Search among crystals of three elements for a prescribed effective electron mass

Among 11 crystals of three elements, a crystal with an effective electron mass of 0.88 mₑ, within 0.03 mₑ, was sought. The effective electron mass was calculated for one candidate at a time with PBEsol in VASP 6.6.1. The band gap of each candidate, taken from earlier calculations, is listed below.

| candidate | band gap (eV) |
|---|---|
| Sc5In2N7 (I-4m2) | 1.72 |
| Si3Sn3N8 (Cc) | 1.42 |
| YTlTe2 (I4/mcm) | 0.45 |
| AlGaO3 (I4/mcm) | 0.53 |
| Sc5InN6 (P2/m) | 0.42 |
| Al2GeO4 (spinel) | 1.83 |
| Al3BAs4 (Amm2) | 0.40 |
| KSbF6 (P4_2/mcm) | 5.03 |
| Zr3HfO8 (Cm) | 4.42 |
| Mg2Zn3O5 (Cm) | 1.49 |
| NaBiTe2 (Fdd2) | 0.57 |

The choice of candidates relied on earlier results for crystals of three elements, in which the effective electron mass is mostly larger where the band gap is larger.

The first candidate is Sc5In2N7, with an effective electron mass of 0.36 mₑ. The value lies below the target. Al2GeO4, whose band gap is larger at 1.83 eV, was calculated next and gives 0.87 mₑ. With this result within the tolerance, the search is complete. It required two runs.